Locating the biaxial strain in the (0001) plane at which Al2PN (R3m) attains a given volume per atom

Using CP2K 2026.2 with PBE+D3(BJ), we determine the biaxial strain in the (0001) plane at which the volume per atom of Al2PN (R3m) comes to 14.500 Å³, allowing a tolerance of 0.030 Å³. Runs are limited to -1.5, -0.75, 0, +0.75 and +1.5 %, and no intermediate settings are available.

We begin at 0 %, which gives 14.851 Å³. Physically, stretching a crystal usually gives it more volume. As the value so far is too high, the next run was made with -1.5 %, which yields 14.519 Å³. This lies within the tolerance, and the search is complete after two runs in total.